Which biaxial strain in the (010) plane brings the in-plane stress of Y2SiGeO7 (Cm) to -1.5 GPa, within 0.3 GPa, can be answered with PBE calculations in VASP 6.6.1, and that is what was done here. The choice is restricted to -1.5, -0.75, +0.75 and +1.5 %, since those are the only settings at which runs can be made.

At +0.75 %, the first result is 1.5 GPa.

Because more stretching needs more tensile stress, a result that is too high points toward -1.5 %. Running that setting gives -3.0 GPa.

From a straight line through the last two runs, the target should be met at around -0.75 %. The closest setting is -0.75 %, and it gives -1.5 GPa.

The result is within the tolerance, which ends the search after three runs.

The table below lists every run from the steps above, in the order they were carried out.

| strain (%) | in-plane stress (GPa) |
|---|---|
| 0.75 | 1.5 |
| -1.5 | -3.0 |
| -0.75 | -1.5 |